Finding the right biaxial strain in the (001) plane for a chosen density in GeSnS2 (Cm)

At which biaxial strain in the (001) plane does the density of GeSnS2 (Cm) reach 5.16 g/cm³, within 0.01 g/cm³? Calculations with LDA in GPAW 26.7.0 can answer this. Runs were possible at a fixed set of settings only. These were -0.75, 0, +0.75 and +1.5 %.

A first calculation at 0 % gives 5.12 g/cm³.

The search tries −0.75 % next and gets 5.16 g/cm³. The reason for this choice is simple. The value was too low, and stretching a crystal usually lowers its density. That meets the target of 5.16 g/cm³, so the search is over.